### Locating a desired surface energy among films with (10-10) faces

To find a crystal with a surface energy of 1.862 J/m² (tolerance 0.100 J/m²) among 12 films with (10-10) faces, we calculated candidates individually with r2SCAN in VASP 6.6.1. Below, the candidates are listed together with their mean nearest-neighbour distance, taken from earlier calculations.

| candidate | crystal structure | film | mean nearest-neighbour distance (Å) |
|---|---|---|---|
| ZrOs2(10-10) | P6_3/mmc | 13.4 Å | 2.651 |
| CsCdBr3(10-10) | P6_3/mmc | 13.2 Å | 2.975 |
| CaAs(10-10) | P-62m | 11.3 Å | 2.797 |
| ScGaN2(10-10) | R-3m | 3.6 Å | 1.973 |
| BaMg2(10-10) | P6_3/mmc | 11.4 Å | 3.311 |
| Al2GaB3N6(10-10) | P31m | 4.3 Å | 1.575 |
| CaCdPb(10-10) | P-62m | 20.0 Å | 3.088 |
| Mg2Sc(10-10) | P6_3/mmc | 8.3 Å | 3.159 |
| CdS(10-10) | wurtzite | 7.1 Å | 2.469 |
| Sc2Al(10-10) | P6_3/mmc | 12.6 Å | 2.881 |
| Zr2TaC3(10-10) | P-3m1 | 11.2 Å | 2.191 |
| NiSe(10-10) | NiAs type | 12.6 Å | 2.452 |

In earlier results for films with (10-10) faces, those with a larger mean nearest-neighbour distance were mostly found to have a lower surface energy, and the candidates were selected accordingly.

With BaMg2(10-10) as the first candidate, the surface energy is 0.483 J/m². With the value below the target, we turned to CdS(10-10), whose mean nearest-neighbour distance is smaller at 2.469 Å, giving 0.404 J/m². This step, to CdS(10-10), went against the rule of thumb, indicating that the mean nearest-neighbour distance alone does not decide. The search was continued. Being too low, the value calls for a smaller mean nearest-neighbour distance. For ScGaN2(10-10), with 1.973 Å, the result is 1.866 J/m². With this result within the tolerance, the crystal meets the target of 1.862 J/m², and no further candidates were examined.